Which of 12 crystals that contain antimony has a bulk modulus of 61 GPa, to within 2 GPa? We calculate the bulk modulus one candidate at a time with MACE-MPA-0 in MACE 0.3.16.

Earlier calculations give the mean nearest-neighbour distance for every candidate, as listed here.

| candidate | structure | mean nearest-neighbour distance (Å) |
|---|---|---|
| Al8In2Sb2As3P5 | Cm | 2.44 |
| Al4Ga4Sb3As5 | Pm | 2.52 |
| YSc2Al2Sb5 | R3m | 2.91 |
| K5Sr2Sb3 | I4/mmm | 3.55 |
| Ca2Ag2SbAs | Pmm2 | 2.82 |
| Cu3Pd3Sb2 | I-4m2 | 2.72 |
| GaInSbAs | Pmm2 | 2.62 |
| LaSb | rock salt | 3.28 |
| NaLiFe2Sb2 | P4mm | 2.73 |
| In4SbP2N | R3m | 2.46 |
| GaIn3Sb4 | Pmm2 | 2.78 |
| Na4Mg4Sb3P | Cm | 2.80 |

The choice is guided by a trend seen in earlier results for crystals that contain antimony: a larger mean nearest-neighbour distance mostly means a lower bulk modulus.

1. Our first choice is GaIn3Sb4, with a result of 43 GPa.
2. The result is below the target. Next is Al4Ga4Sb3As5, with a smaller mean nearest-neighbour distance of 2.52 Å, which gives 60 GPa.

This crystal meets the target of 61 GPa, so the search stops after two runs.